The question is at which biaxial strain in the (110) plane the volume per atom of GaN (rock salt) reaches 9.610 Å³, within 0.020 Å³. Calculations with r2SCAN in the unnamed code answer it. The set of accessible settings is limited to -1.5, -0.75, 0, +0.75 and +1.5 %.

The first setting is 0 %. It yields 9.374 Å³. Status: the value is too low. Known relation: stretching a crystal usually gives it more volume. Next setting: +0.75 %. Result: 9.485 Å³. A linear estimate from the last two runs gives about +1.59 %. The closest setting available is +1.5 %. The run there gives 9.599 Å³. This matches the target of 9.610 Å³ closely enough. The search ends.